**Screening crystals that contain calcium for a given band gap**

Using r2SCAN in VASP, the band gap is calculated for candidates from a set of 14 crystals that contain calcium, one after another, until one reaches 1.61 eV within 0.20 eV. From earlier calculations, the formation energy is known for every candidate. The values are shown below.

| candidate | structure | formation energy (eV/atom) |
|---|---|---|
| SrCaNb2O6 | P4/mmm | -3.084 |
| Ba3CaRu2S9 | P-3m1 | -1.238 |
| Sr4Ca2Li3Pt3 | P1 | -0.533 |
| CaIn2 | cubic Laves | -0.467 |
| CaSiO3 | cubic perovskite | -3.115 |
| Ca3Zn2CdSe3S3 | P31m | -1.439 |
| Ca4Nb2O9 | P-3m1 | -3.128 |
| Ca2TaFeO6 | P4/mmm | -2.851 |
| CaCl2 | fluorite | -2.678 |
| CsCa4AsO3 | P-6m2 | -2.107 |
| Ca3P2O8 | R-3m | -3.171 |
| Ca5Ga2As6 | Pbam | -1.130 |
| CaPtO3 | Cmcm | -1.815 |
| Ca2ZnMoO6 | I4/m | -2.590 |

In earlier results for crystals that contain calcium, those with a higher formation energy mostly had a smaller band gap. The search relies on this trend when choosing candidates.

The calculation for Ca4Nb2O9, the first candidate, gives 3.53 eV.

The value exceeds the target. The next choice is CsCa4AsO3, which has a higher formation energy of -2.107 eV/atom, and the calculation gives 1.83 eV.

A straight line fitted to the previous two results reaches the target at a formation energy of about -1.975 eV/atom. Of those not yet calculated, CaPtO3 (-1.815 eV/atom) comes nearest and yields 1.57 eV.

That result is within the tolerance, so this is the crystal that was sought.